## Searching crystals of space group I-4m2 for a specified band gap

The aim is to identify, among 9 crystals of space group I-4m2, a crystal whose band gap is 1.887 eV within 0.200 eV. Candidates are calculated sequentially with TASK, using GPAW. Geometries were taken from a prior relaxation with r2SCAN.

The following table lists the mean atomic mass, already known, for each candidate.

```
candidate  mean atomic mass (u)
Ti2SiGeO8                  27.0
Al2InSb3                   89.0
Zr2SiGeO8                  34.3
YNbSi2O8                   30.5
LuScAs2O8                  41.5
Ga2InSb3                  103.3
LaNbSi2O8                  34.7
Hf2SiGeO8                  48.8
Cd3TeS2                    88.2
```

Earlier results show that for crystals of space group I-4m2 the band gap is mostly smaller when the mean atomic mass is higher. The choice of candidates follows this trend. LuScAs2O8 is calculated first. Its band gap is 5.544 eV. Since the value exceeds the target, the search moves to a higher mean atomic mass and takes Al2InSb3 (89.0 u). Its result is 1.802 eV. With this result the target of 1.887 eV is met within the tolerance, and the search among the crystals ends here.